Calculations with PBE in VASP, done one candidate at a time, are used to find which of 9 crystals that contain sulfur has a density of 1.817 g/cm³ within 0.100 g/cm³. The table lists the candidates with their known mean atomic masses.

| candidate | structure | mean atomic mass (u) |
|---|---|---|
| SbS3 | Cu3Au type | 54 |
| MgS | wurtzite | 28 |
| GaSi2S2 | P4_2/mnm | 38 |
| Ga2S | C222 | 57 |
| MgS | Pbca | 28 |
| Ti2SnS | P6_3/mmc | 62 |
| Zr3SeS2 | P4/mmm | 69 |
| Be7S | R-3 | 12 |
| MgS | zinc blende | 28 |

For crystals that contain sulfur, earlier results show that the density is mostly higher where the mean atomic mass is higher. This rule guides which candidate comes next.

The first candidate is MgS (zinc blende), with a density of 2.029 g/cm³. Since the result exceeds the target, Be7S follows, its mean atomic mass being lower at 12 u. The result is 1.751 g/cm³. That value meets the target of 1.817 g/cm³, so this crystal is the one looked for.